**Finding the biaxial strain in the (010) plane that gives Si6Ge3Sn3N16 (P1) a target density**

For Si6Ge3Sn3N16 (P1), I searched for the biaxial strain in the (010) plane that brings the density to 4.752 g/cm³ ± 0.006 g/cm³. All runs used r2SCAN in VASP 6.6.1. Only the settings -2.25, -1.5, -0.75 and 0 % are open to me for calculations.

I started at 0 % and obtained 4.669 g/cm³. So far the result is too low. It is known that stretching a crystal usually lowers its density. On that basis I continued with −1.5 %, which gave 4.754 g/cm³.

The result lies within the tolerance of the target, so no further runs are needed. I estimate by interpolation that exactly 4.752 g/cm³ is reached at about −1.465 %.